Which of the crystals that contain bismuth has the wanted formation energy

Which of 9 crystals that contain bismuth has a formation energy of 0.376 eV/atom, within 0.090 eV/atom? The formation energy is calculated for one candidate at a time with PBEsol in VASP 6.6.1. Earlier calculations provide these values of the mean nearest-neighbour distance:

| candidate | mean nearest-neighbour distance (Å) |
|---|---|
| CuHg2Bi (Heusler) | 3.058 |
| Cu3BiP (P-6m2) | 2.277 |
| Bi2O5 (Cmmm) | 2.101 |
| ScMn2BiO6 (R3) | 2.021 |
| Bi2AsSeCl (I-4m2) | 2.978 |
| Zn3Bi2 (Pn-3m) | 2.796 |
| TaNbBi2O8 (P2) | 2.003 |
| NiAuSnBi (P3m1) | 2.649 |
| AgBi3As2Te2 (P-4m2) | 2.819 |

Among crystals that contain bismuth, those with a larger mean nearest-neighbour distance mostly have a higher formation energy. The search uses this as a guide.

Bi2AsSeCl is calculated first. It gives 0.004 eV/atom.

Below the target. The search turns to CuHg2Bi, whose mean nearest-neighbour distance is 3.058 Å, a larger value. Its result is 0.333 eV/atom.

That is close enough to 0.376 eV/atom. This crystal is the one looked for.